Finding the biaxial strain in the (110) plane at which NaLiMn4S8 (F-43m) reaches a target volume per atom

The task is set for NaLiMn4S8 (F-43m). At which biaxial strain in the (110) plane does its volume per atom come to 17.263 Å³, within 0.010 Å³? Calculations with PBEsol in VASP 6.6.1 are used to answer this. The runs are limited to -1, -0.5, 0, +0.5 and +1 %.

The search is started at 0 %. The result is 17.328 Å³. -1 % is chosen next. The reason is that the current value is too high and stretching a crystal usually gives it more volume. The run at -1 % gives 17.199 Å³.

The last two runs are joined by a straight line. It meets the target at about -0.50 %. At -0.5 %, the nearest setting, 17.262 Å³ is found. With this, the tolerance is met after three runs. No further runs are made.